The workflow calculates the mean nearest-neighbour distance of 10 crystals of space group P3m1, one at a time. It stops when a result lies within 0.0300 Å of 2.5369 Å. The calculations use rev-vdW-DF2 in VASP.

The mean atomic mass of every candidate is already known and is listed below.

| candidate | mean atomic mass (u) |
|---|---|
| B2CS | 16.42 |
| ZrMoTeSe3 | 91.95 |
| Bi2PCl | 121.10 |
| NbMoTe2SeS | 92.51 |
| Mo2Te3S | 101.13 |
| TiMoTe3S | 93.11 |
| Hf4Ge3Pb4C5 | 113.79 |
| MgHfGe2O5 | 47.56 |
| GePbSeC | 92.70 |
| PtWSe4 | 115.80 |

Among crystals of space group P3m1, a higher mean atomic mass mostly goes with a larger mean nearest-neighbour distance. The search uses this to choose the next candidate. The first candidate is GePbSeC. Its mean nearest-neighbour distance comes out as 2.2136 Å. The result lies below the target. The search moves to a higher mean atomic mass. The next candidate is PtWSe4, with 115.80 u. It yields 2.5431 Å. Its result matches the target of 2.5369 Å within the tolerance. This crystal is the one sought.